### Cd3SnTe2S2 (P4/mmm): the density as a function of the pressure

At which pressure does the density of Cd3SnTe2S2 (P4/mmm) reach 6.57 g/cm³, within 0.01 g/cm³? Calculations with PBEsol in the unnamed plane-wave code are used to find out. Results can be obtained at 0, 0.5, 1 and 2 GPa, but not at intermediate settings.

A first calculation at 1 GPa yields 6.66 g/cm³. The value so far is too high. Since pressure raises the density, the next setting is 0 GPa. It gives 6.55 g/cm³.

With the target between the values at 0 GPa and 1 GPa, the search moves to 0.5 GPa, which gives 6.61 g/cm³. No setting meets the tolerance. The target of 6.57 g/cm³ lies between the results for 0 GPa and 0.5 GPa, which are neighbouring settings, but neither result is close enough. The closer is 0 GPa, with 6.55 g/cm³. A straight line between the two results reaches the target at about 0.17 GPa.